# Setting the mean nearest-neighbour distance of Ta2O5 (C2/m) by varying the biaxial strain in the (001) plane

Which biaxial strain in the (001) plane gives Ta2O5 (C2/m) a mean nearest-neighbour distance of 1.9151 Å, within 0.0006 Å? We address this with optB88-vdW calculations in CP2K. Calculations are available only at -1.5, -1, -0.5 and 0 %.

Our first run uses 0 % and returns 1.9165 Å. The result to date is too high. The next step follows from the fact that stretching a crystal usually moves its atoms apart. Setting -1 % gives 1.9103 Å. The values at -1 % and 0 % lie on either side of the target. A run at -0.5 % in between yields 1.9134 Å. The search ends without a setting inside the tolerance. The target, 1.9151 Å, falls between the results of the neighbours -0.5 % and 0 %. Of these, 0 % is closer, at 1.9165 Å. A linear estimate places the target at about -0.23 %.